Finding the shear strain between [100] and [001] that sets the band gap of SiO2 (I-42d)

We look for the shear strain between [100] and [001] at which SiO2 (I-42d) has a band gap of 6.438 eV, within 0.020 eV. The runs use LDA in GPAW. Before the calculations, the structures were relaxed with HSE06. The search is limited to 0, +2.25, +4.5 and +6.75 %. Runs at other settings are not possible.

A first calculation at 0 % returns 6.665 eV. The first run used an end setting and gave a value that was too high. Only settings on one side remain. The next is +2.25 %, which gives 6.588 eV. The linear estimate is about +6.6 %. We use +6.75 %, the nearest setting, and obtain 6.302 eV. From the last two runs, a straight line hits the target at roughly +4.6 %. At +4.5 %, the closest setting, the result is 6.439 eV. This lies within the tolerance of the target. The search took four runs.